Screening crystals of space group Pm-3m that contain tellurium by formation energy

Goal: among 9 crystals of space group Pm-3m that contain tellurium, one with a formation energy of -1.2254 eV/atom, within 0.0700 eV/atom. Candidates run one by one with PBEsol in GPAW 26.7.0.

The table gives the mean nearest-neighbour distance of each candidate, taken from earlier calculations.

```
candidate,mean nearest-neighbour distance (Å)
Li3TlTe3,2.961
Sn3PbTe4,3.154
Ge3PbTe4,3.029
Ca4Te3Se,3.102
Ba3GeTe4,3.388
Ba4Te3Se,3.434
Sr4Te3Se,3.261
Cu3SbTe4,2.836
Ge4TeS3,2.755
```

Earlier results for crystals of space group Pm-3m that contain tellurium show that those with a larger mean nearest-neighbour distance mostly have a lower formation energy. This guides the choice.

Sn3PbTe4 first: -0.2993 eV/atom. To bring the result down, Ba4Te3Se was tried, having a larger mean nearest-neighbour distance of 3.434 Å. It gives -1.8111 eV/atom. Linear estimate from the last two results: mean nearest-neighbour distance about 3.326 Å. Closest remaining is Ba3GeTe4, at 3.388 Å, giving -1.1784 eV/atom. This crystal lies within tolerance of the target, and the search is complete.